The question addressed here is which strain along [001] under uniaxial stress yields a uniaxial stress of -1.6 GPa for MgCr2O4 (Cmcm), within 0.3 GPa. It is answered by rigid-ion Morse calculations in LAMMPS. The set of settings for which runs are possible is limited to -1, -0.5, +0.5 and +1 %.

At -1 %, a value of -3.3 GPa is obtained. It is known that more stretching needs more tensile stress. With the value so far too low, +0.5 % was therefore calculated next, giving 1.6 GPa. A linear estimate from the last two runs places the target at about -0.48 %. The calculation is therefore performed at -0.5 %, the closest available setting, and yields -1.6 GPa. This is within the tolerance of the target, -1.6 GPa, and the search was ended after three runs.